The question is which of 11 crystals that contain zirconium reaches a volume per atom of 10.344 Å³, within 0.400 Å³. Each candidate is calculated in turn, with PET-OMAD-S in UPET 0.3.1. The mean atomic mass is already known for each candidate:

| candidate | mean atomic mass (u) |
|---|---|
| Zr3Ti (Cu3Au type) | 80.4 |
| Lu3ZrTe4 (Pm-3m) | 140.8 |
| ZrTi2TaSi4 (Pmmm) | 60.0 |
| ZrHf2CN2 (Immm) | 81.4 |
| Zr3HfCN3 (Pm-3m) | 63.3 |
| Zr5TiN6 (P-6m2) | 49.0 |
| ZrHfNb2W2 (Pmma) | 137.2 |
| Zr2Ti3Nb (P-6m2) | 69.8 |
| ZrTiSi2Ge2 (C2) | 56.8 |
| ZrHf4N5 (R-3m) | 87.5 |
| Zr2Nb2VN5 (R3m) | 48.9 |

Earlier data on crystals that contain zirconium: mean atomic mass and volume per atom mostly rise together. So a higher mean atomic mass points to a larger volume per atom. This guides the selection. The search starts with Zr3HfCN3. Result: 11.898 Å³. The last result is too high, so the search moves to a lower mean atomic mass. ZrTiSi2Ge2 (56.8 u) gives 15.869 Å³. ZrTiSi2Ge2 moved the value away from the target, against the rule of thumb. The mean atomic mass alone does not decide the result. The search continues. To lower the result, Zr2Nb2VN5 is taken next, with a lower mean atomic mass of 48.9 u. It gives 10.599 Å³. The result is within the tolerance. This crystal is the answer. The search took three runs.